Among 11 crystals that contain germanium, we look for one with an effective electron mass of 1.03 mₑ, within 0.02 mₑ. Each candidate is calculated in turn with GLLB-SC in GPAW 26.7.0. All structures were taken after a relaxation with rev-vdW-DF2.

For each candidate, the minimum direct gap is already known from previous calculations:

| candidate | structure | minimum direct gap (eV) |
|---|---|---|
| Ge2IN | Pmn2_1 | 1.5 |
| GeBiSb3Te7 | P3m1 | 0.4 |
| GeBi2Sb2S7 | P-3m1 | 1.0 |
| YGe2SbTe5 | P3m1 | 0.9 |
| Ge2SeS | Pmc2_1 | 1.8 |
| Ge8Te4Se3S | Pm | 0.7 |
| CdGe2I6 | P-3m1 | 3.1 |
| Ge2SeS | Pmn2_1 | 1.7 |
| Ge8TeSe4S3 | Pm | 1.3 |
| Ge2NF | Pmn2_1 | 1.5 |
| GeSiO3 | R-3 | 5.6 |

Previous work on crystals that contain germanium shows that their minimum direct gaps and effective electron masses mostly increase together, which guides the selection.

We begin with Ge8Te4Se3S. Its effective electron mass comes out as 0.25 mₑ.

The last value is too low. A larger minimum direct gap points to CdGe2I6, at 3.1 eV, which gives 0.68 mₑ.

Based on a straight line through the last two values, the target lies at a minimum direct gap of approximately 5.1 eV. The closest candidate not yet calculated is GeSiO3, at 5.6 eV, and its result is 1.03 mₑ.

This crystal is therefore the one sought, and the search ends after three runs.